We had 9 crystals that contain indium and wanted one with an elastic constant C13 of 43.9 GPa, give or take 2.0 GPa. Each candidate took its own PET-OMat-S calculation in UPET, one after the other.

From earlier calculations we already had the mean nearest-neighbour distance of each candidate, listed below.

\begin{tabular}{lr}
\hline
candidate & mean nearest-neighbour distance (Å) \\
\hline
InAs (wurtzite) & 2.680 \\
AlIn2Sb3 (I-4m2) & 2.792 \\
Cr3In2Fe3 (P-6m2) & 2.469 \\
LiInTe2 (R3m) & 2.762 \\
AlGaIn2Sb4 (I-4) & 2.744 \\
Al2InB2N5 (R3m) & 1.724 \\
Ga2InAs3 (I-4m2) & 2.534 \\
In2AgAuSn2 (P-6m2) & 3.024 \\
TiZnIn2N4 (P-6m2) & 2.071 \\
\hline
\end{tabular}

Among crystals that contain indium, earlier results showed a larger mean nearest-neighbour distance mostly going with a lower elastic constant C13, and that guided which candidate we picked. Our first calculation was for AlIn2Sb3 and gave an elastic constant C13 of 31.2 GPa. It was too low, so we went for a crystal with a smaller mean nearest-neighbour distance. That was Ga2InAs3, at 2.534 Å, and it came out at 40.6 GPa. From the last two results, a straight line gave about 2.443 Å as the mean nearest-neighbour distance to aim for. Among the remaining crystals Cr3In2Fe3 was closest, at 2.469 Å, and it gave 43.9 GPa. That result met the target, and we were done after three runs.